# Films that contain tungsten screened by density of states near the Fermi level

Aim: to find which of 16 films that contain tungsten has a density of states near the Fermi level of 0.91 states/eV per atom, within 0.02 states/eV per atom. The density of states near the Fermi level is calculated with PBEsol in VASP, one candidate at a time. The candidates and their mean nearest-neighbour distance, as obtained in earlier calculations, are set out below.

| candidate | crystal structure | film | mean nearest-neighbour distance (Å) |
|---|---|---|---|
| TiRu2W(110) | P4/mmm | 8.4 Å | 2.5818 |
| ReW3(0001) | R-3m | 3.6 Å | 2.4465 |
| NiW(110) | P4/mmm | 9.4 Å | 2.5482 |
| Ru3W(0001) | P6_3/mmc | 8.6 Å | 2.5541 |
| ZrWC2(11-20) | P-6m2 | 9.1 Å | 2.1272 |
| VW2(001) | Fmmm | 19.5 Å | 2.6008 |
| WAs(110) | I4_1md | 7.1 Å | 2.4876 |
| WP(110) | I4_1md | 4.5 Å | 2.4171 |
| IrWO4(001) | P2_1/c | 5.2 Å | 1.8831 |
| NbWO4(010) | Cmmm | 7.0 Å | 1.9485 |
| TiAlW(001) | Fmm2 | 20.9 Å | 2.6600 |
| HfWCN(11-20) | P3m1 | 7.4 Å | 2.0989 |
| AlWMo(100) | I4mm | 8.1 Å | 2.6110 |
| W2Mo3(100) | C2/m | 10.5 Å | 2.6490 |
| W2Mo(001) | I4/mmm | 14.2 Å | 2.6748 |
| WMoB2(100) | I-4m2 | 6.2 Å | 2.0417 |

Earlier results for films that contain tungsten show that those with a larger mean nearest-neighbour distance mostly have a higher density of states near the Fermi level. This guides the choice of candidates.

The first candidate is Ru3W(0001), and its density of states near the Fermi level comes out at 1.02 states/eV per atom. Too high. Moving to a smaller mean nearest-neighbour distance, the search takes WP(110), whose mean nearest-neighbour distance is 2.4171 Å, and obtains 0.62 states/eV per atom. Joining the two latest results by a straight line places the target near a mean nearest-neighbour distance of 2.5164 Å. WAs(110), with 2.4876 Å, is the nearest remaining candidate and yields 0.60 states/eV per atom. The result for WAs(110) moved away from the target, contrary to the working rule, so the mean nearest-neighbour distance is not all that counts. The search continues. Since the value lies below the target, NiW(110) is chosen for its larger mean nearest-neighbour distance of 2.5482 Å. Its result is 0.91 states/eV per atom. That identifies the crystal in question, and the search stops here.